# Search among crystals of space group P6_3/mmc for a crystal with a set elastic constant C33

The question addressed is which of 11 crystals of space group P6_3/mmc has an elastic constant C33 of 230.36 GPa, within 8.00 GPa. The elastic constant C33 is calculated one candidate at a time with PET-OMat-S in UPET 0.3.1.

Below, the candidates are listed together with their mean nearest-neighbour distance, known from earlier calculations.

| candidate | mean nearest-neighbour distance (Å) |
|---|---|
| Pt2Bi3 | 2.8828 |
| Zr2RuC | 2.4373 |
| ScTi2N | 2.3438 |
| Nb2AlN | 2.3684 |
| ScTaC2 | 2.2566 |
| MgCuP | 2.4630 |
| NiRuGe | 2.4810 |
| NiPdGe | 2.5199 |
| Sc2GaFe3 | 2.5898 |
| MgVN2 | 2.0754 |
| Nb2GaC | 2.3592 |

For crystals of space group P6_3/mmc, it is known from earlier results that a larger mean nearest-neighbour distance mostly goes with a lower elastic constant C33. Candidates are chosen with this in mind. A first calculation was made for ScTaC2, giving 329.45 GPa. The last result lies above the target, which points to a crystal with a larger mean nearest-neighbour distance. Zr2RuC, at 2.4373 Å, produces 329.16 GPa. That is too high, so the next candidate should have a larger mean nearest-neighbour distance: Sc2GaFe3, with a mean nearest-neighbour distance of 2.5898 Å. It gives 173.18 GPa. The linear estimate based on the last two results is a mean nearest-neighbour distance of about 2.5339 Å. Since NiPdGe, with 2.5199 Å, comes nearest among the remaining candidates, it was chosen, and 228.67 GPa was found. With this result, the crystal sought is identified, and the search is stopped.